## Matching a wanted longitudinal speed of sound within crystals with the cubic perovskite structure

We search 9 crystals with the cubic perovskite structure for a longitudinal speed of sound of 6.107 km/s, within 0.100 km/s. Each candidate is calculated in turn with PBEsol in Quantum ESPRESSO.

The table below gives the mean nearest-neighbour distance of every candidate. These values come from earlier calculations.

| candidate | mean nearest-neighbour distance (Å) |
|---|---|
| KCoF3 | 2.1801 |
| RbCdBr3 | 2.9565 |
| CsBaH3 | 2.7739 |
| BaWO3 | 2.1813 |
| NaCdCl3 | 2.7799 |
| CaTaO3 | 2.1570 |
| CsCdCl3 | 2.8200 |
| CaWO3 | 2.1298 |
| RbMgF3 | 2.1983 |

Among crystals with the cubic perovskite structure, earlier results link a larger mean nearest-neighbour distance to a lower longitudinal speed of sound in most cases. This guides the search.

We start with CsBaH3. The calculated longitudinal speed of sound is 2.994 km/s.

This lies below the target. We therefore try CaWO3, whose mean nearest-neighbour distance is smaller, at 2.1298 Å. Its result is 6.174 km/s.

This is the crystal that was sought.